Candidates: 10 crystals that contain gallium. The density of states at the Fermi level of each is calculated in turn with PBEsol in VASP 6.6.1 until one reaches 0.32 states/eV per atom within 0.03 states/eV per atom. Structural relaxation was done separately, with PBE, prior to these calculations.

The candidates and their known mean atomic mass values are as follows.

| candidate | mean atomic mass (u) |
|---|---|
| Al2Ga3Fe5 (C2/m) | 54.24 |
| Mn2AlGa (Pmmm) | 51.65 |
| Al2GaPd2Pt (Cmmm) | 88.60 |
| AlGaCo2 (P4/mmm) | 53.64 |
| Al2Ga3Co5 (R-3m) | 55.78 |
| Al2GaNi2Pt (Cmmm) | 72.69 |
| Al2GaCo2Pt (Cmmm) | 72.77 |
| Mn5Al2Ga3 (C2/m) | 53.78 |
| AlGaFe2 (P4/mmm) | 52.10 |
| Al2GaPtRu2 (Cmmm) | 86.82 |

Earlier results for crystals that contain gallium show that a higher mean atomic mass mostly goes with a lower density of states at the Fermi level. This guides the choice among crystals that contain gallium.

First run: Al2Ga3Fe5, giving 0.96 states/eV per atom. Since the value exceeds the target, Al2GaPtRu2 is chosen next for its higher mean atomic mass of 86.82 u. Result: 0.22 states/eV per atom. The result is below the target, so the next candidate has a lower mean atomic mass: Al2GaCo2Pt, at 72.77 u. It gives 0.34 states/eV per atom. This is the crystal sought, and the search ends.